## The strain along [100] under uniaxial stress at which Ba2SrTi3O9 (Cmmm) attains a prescribed density

This section seeks the strain along [100] under uniaxial stress for which Ba2SrTi3O9 (Cmmm) attains a density of 5.56 g/cm³, allowing a deviation of 0.01 g/cm³. The density is calculated with SevenNet-l3i5 using SevenNet. Runs were possible at -2.4, -1.2, 0, +1.2 and +2.4 % only, and the discussion below is confined to these settings.

A first run is made at 0 %, yielding 5.60 g/cm³. At +2.4 %, the calculation gives 5.53 g/cm³. This setting was selected because the preceding value was too high and because stretching a crystal usually lowers its density.

A linear estimate based on the last two runs places the target near +1.4 %. The closest setting that can be used is +1.2 %, and there the result is 5.56 g/cm³. As this value is within the tolerance of the target, the search is concluded, having required three runs in total.